**Searching among crystals of three elements for a given band gap**

Among 12 crystals of three elements, one is sought whose band gap equals 0.83 eV to within 0.10 eV. Candidates are calculated one by one with r2SCAN in VASP.

The formation energy of each candidate is known from earlier calculations and is listed below.

```
candidate,formation energy (eV/atom)
Zr2InN (P6_3/mmc),-1.25
Mg3ZnSe4 (P4/mmm),-1.22
LaCoGe2 (Cmcm),-0.68
Ti5Pt3Si8 (Pm),-0.60
Hf4CoP (P4/mcc),-0.62
CaHgF4 (P4/mmm),-2.93
Hf3Ge4Sn (P-43m),0.29
MgHgS2 (P-4m2),-0.92
Al3P2N (Pm),-0.83
MgSiP2 (I-42d),-0.53
Zr3N2O3 (Cmc2_1),-2.90
Rb4GeO4 (P-1),-1.79
```

Previous results for crystals of three elements relate the two properties. Those with a higher formation energy mostly have a smaller band gap, and this directs the choice.

1. The calculation for Ti5Pt3Si8, the first candidate, yields 0.00 eV.
2. Since the value is too low, the search moves to a lower formation energy. Mg3ZnSe4, with −1.22 eV/atom, gives 0.80 eV.

This crystal fulfils the condition. The search ends after two runs.